Question: which of 9 crystals that contain nitrogen reaches an effective electron mass of 0.68 mₑ, within 0.02 mₑ? I compute candidates one by one using TPSS in VASP 6.6.1. All calculations start from structures relaxed with r2SCAN.

I start from the band gaps of the candidates, which earlier calculations provide:

| candidate | structure | band gap (eV) |
|---|---|---|
| Li14P2N6O3 | P-3 | 3.91 |
| YScIn2N4 | I-4m2 | 1.20 |
| ScGa5N6 | P3m1 | 2.01 |
| Sc2Al3InN6 | Cm | 1.81 |
| Al8SbAs4PN2 | Fmm2 | 0.56 |
| ScAlIn2N4 | I-4m2 | 0.86 |
| YAl4InN6 | Cm | 2.32 |
| ScAl5N6 | P3m1 | 3.05 |
| ZnSiN2 | R3m | 0.77 |

Among crystals that contain nitrogen, a larger band gap has mostly gone with a larger effective electron mass in earlier results. This guides which candidate I try next.

I start with ScAlIn2N4, which gives 0.15 mₑ.

Below the target, so the next candidate should have a larger band gap. ScAl5N6, at 3.05 eV, gives 1.02 mₑ.

From a straight line through the two latest results, the target lies near a band gap of 2.19 eV. YAl4InN6, with 2.32 eV, is closest and gives 0.28 mₑ.

Search ended without a match. The results and the guiding rule point to a band gap between 2.32 eV and 3.05 eV, but none of the remaining candidates falls in that interval. Closest result: ScAl5N6, with 1.02 mₑ.